Goal: a change in volume per atom of 9.52 %, within 0.30 %, among 12 point defects in crystals that contain oxygen. Candidates are calculated singly with PBEsol in the unnamed code.

Previous calculations supply the distance to the site's neighbours for all candidates. They are collected in the following table.

```
candidate  crystal structure                      defect  mean distance to neighbours (Å)
RuO2                P4_2/mnm  Zr-doped, cell of 24 atoms                           2.0708
MgTiGeO5                Amm2  Au-doped, cell of 48 atoms                           2.2971
Sc2AlInO6                 R3  Pb-doped, cell of 40 atoms                           2.2903
Zr3HfO8                I-42m  Ta-doped, cell of 48 atoms                           1.9842
Mg2ZnCdO4               P3m1                      25% Cl                           2.5767
La3SnO3                 C2/m  Se-doped, cell of 28 atoms                           2.8710
CaAl2O4               P2_1/m  Sr-doped, cell of 28 atoms                           2.4831
AlGaO3                   R32                     4.17% F                           2.0910
Ti2O               CdI2 type   F-doped, cell of 27 atoms                           2.2020
Ta2O5                   Pmmn                      10% As                           2.5387
Li2TaNbO6                 R3  Zr-doped, cell of 40 atoms                           2.0806
CuPb2TeO6               I4/m   N-doped, cell of 50 atoms                           1.9877
```

Earlier results hold a useful trend for point defects in crystals that contain oxygen. Their changes in volume per atom mostly rise with their distances to the site's neighbours, so a larger distance to the site's neighbours points to a larger change in volume per atom, and this guides the choice.

The first candidate is Pb-doped Sc2AlInO6, with a change in volume per atom of 4.25 %.

Below the target: the next choice is Ta2O5 with 10% As, with a larger distance to the site's neighbours of 2.5387 Å, giving 9.33 %.

After two runs, Ta2O5 with 10% As gives 9.33 % and meets the target.